Task: tune the share of Ba replaced by Sr until BaSnO3 (cubic perovskite) has a volume per atom of 13.65 Å³, within 0.03 Å³. All runs are rigid-ion Morse in LAMMPS 22 Jul 2025. The available settings are limited to 0, 33.3, 66.7 and 100 %, and the answer must be sought among these.

Run 1 at 100 % gives 13.46 Å³. First run was at the edge of the available settings, and the value fell short. That leaves only settings on one side to try. Running 66.7 % next: 13.66 Å³. Close enough to 13.65 Å³, so we're done.